CdZnS2 (P3m1) and the biaxial strain in the (10-10) plane needed for a target strain normal to the plane

This search asks which biaxial strain in the (10-10) plane gives CdZnS2 (P3m1) a strain normal to the plane of -2.43 %, to within 0.20 %. Each step is an r2SCAN calculation in VASP 6.6.1. Only the settings -2.4, -1.2, +1.2 and +2.4 % are available for calculation.

We start at +1.2 % and obtain -1.16 %.

So far the result is too high, and physics points the way: a crystal that is stretched in a plane usually gets thinner across it. The search therefore tries +2.4 % and obtains -2.33 %. The value falls inside the tolerance around the target, which ends the search after two runs.